Search over 16 crystals that contain selenium. Target density: 5.795 g/cm³ within 0.200 g/cm³. Each candidate is a separate PBE calculation in VASP. The table lists the mean atomic mass of all candidates, known beforehand.

| candidate | structure | mean atomic mass (u) |
|---|---|---|
| MgCuSe2 | P3m1 | 61.45 |
| MgZn2CdSe2S2 | P-42m | 61.19 |
| ZrHfSe4 | Pmmn | 97.60 |
| Cd2Hg2SeS3 | P3m1 | 100.14 |
| Li2SeO | P-6m2 | 27.21 |
| HgW6SiSe6 | P-6 | 128.97 |
| ZnCd3Se2S2 | Pm | 78.08 |
| MgCd6Te6Se | Cm | 110.24 |
| ZnCdSeS | P-4m2 | 72.21 |
| ZnPtSe2 | P-3m1 | 104.60 |
| NaSbSe2 | R-3m | 75.67 |
| ZrTi2Pb3Se9 | P-3m1 | 101.29 |
| Mg4Te3Se | Cm | 69.87 |
| Ge3SnTe2Se2 | Pm | 93.72 |
| Cd3TeSe2 | Imm2 | 103.80 |
| Mn3SeS2 | I-4m2 | 51.32 |

Among crystals that contain selenium, a higher mean atomic mass mostly goes with a higher density. This is known from earlier results. The search uses it to pick candidates.

First: ZnCd3Se2S2. Result: 4.932 g/cm³. Too low. So the next pick has a higher mean atomic mass. Ge3SnTe2Se2, with 93.72 u, gives 5.719 g/cm³. This is the crystal that was looked for. The search ends here.